Candidates: 9 crystals that contain lithium. The mean nearest-neighbour distance of each is calculated in turn with MACE-MPA-0 in MACE 0.3.16 until one reaches 3.2924 Å within 0.0400 Å.

For guidance, the already known mean atomic mass of the candidates is tabulated below.

```
candidate           mean atomic mass (u)
RbLiSO4 (P6_3)                     26.92
Li2ZnSiGeO6 (P2)                   25.09
LiZn2Ru (Heusler)                  59.69
LiAlSi (P4/nmm)                    20.67
CsLi2Sb (Heusler)                  67.14
Li2ZrN2 (P-3m1)                    26.62
Li2CdSi2Sn (R3m)                   50.20
Li4Sc2BiSbS8 (P-1)                 44.06
Rb2LiLuCl6 (R-3m)                  56.55
```

Guide for crystals that contain lithium: a higher mean atomic mass mostly means a larger mean nearest-neighbour distance, according to earlier results. First run: RbLiSO4, giving 1.7800 Å. To raise the value, a crystal with a higher mean atomic mass is taken: CsLi2Sb, at 67.14 u. Its result is 3.3033 Å. This crystal is the one sought. The search is complete.